The aim is to find the biaxial strain in the (001) plane at which the maximum zone-centre phonon frequency without LO shift of ZrN (rock salt) reaches 505 cm⁻¹, within 1 cm⁻¹. This is determined by a series of PBEsol calculations in VASP. Within this study, a crystal can be evaluated at 0, +0.8, +1.6 and +2.4 % only.

At +2.4 %, the initial calculation yields 516 cm⁻¹. The first run lay at the limit of the available settings, and its value is too high. Of the settings left, +1.6 % is taken next. The result is 512 cm⁻¹.

According to a linear estimate based on the last two runs, the target should be met at about +0.20 %. At 0 %, the nearest setting that can be used, the result is 501 cm⁻¹. A linear estimate from the last two runs places the target near +0.58 %. The closest setting available is +0.8 %, which yields 507 cm⁻¹. The adjacent settings 0 % and +0.8 % enclose the target of 505 cm⁻¹ between their results, and no further setting lies between them. Neither result is within the tolerance. The closest result is that of +0.8 %, 507 cm⁻¹, and a straight line between the two reaches the target near +0.53 %.

The complete set of runs, arranged in the order in which they were made, is given in the table below.

```json
[
  {"strain (%)": 2.4, "max. phonon at Γ, no LO shift (cm⁻¹)": 516},
  {"strain (%)": 1.6, "max. phonon at Γ, no LO shift (cm⁻¹)": 512},
  {"strain (%)": 0, "max. phonon at Γ, no LO shift (cm⁻¹)": 501},
  {"strain (%)": 0.8, "max. phonon at Γ, no LO shift (cm⁻¹)": 507}
]
```